Using PBEsol in Quantum ESPRESSO, the share of Na replaced by Rb is varied until the volume per atom of NaBr (rock salt) lies within 0.70 Å³ of 37.53 Å³. Only the settings 0, 25, 50, 75 and 100 % were available for the runs.

Starting at 50 %, the calculation gives 34.37 Å³. This is too low, and one run does not show which way to go, so a second run is made at 0 %. It gives 26.12 Å³. A straight line through the last two runs reaches the target at about 69 %. The nearest available setting is 75 %, which gives 37.41 Å³. Here the target of 37.53 Å³ is met within the tolerance, after three runs in total.

The complete set of runs, in the order in which they were made, is given in the table below.

```
share replaced (%),volume per atom (Å³)
50,34.37
0,26.12
75,37.41
```